The target is a minimum direct gap of 3.066 eV for AsI3 (R-3), with a tolerance of 0.020 eV. The pressure is varied, and each setting is calculated with B3PW91 in PySCF 2.15.1. These calculations start from structures relaxed with a different method, r2SCAN+D3(BJ). Only the values 0, 1, 2 and 4 GPa can be sampled in the calculations.

The first run, at 0 GPa, gives 3.343 eV. Run one used the outermost setting, and the value came out too high. The remaining settings are all on one side. The search moved to 1 GPa. This run gave 3.137 eV. Not far enough yet. Continuing in the same direction, the run at 2 GPa gives 3.055 eV. The value is within the tolerance. No further runs are needed. The search took three runs. By interpolation, the value would be exactly 3.066 eV at about 1.87 GPa.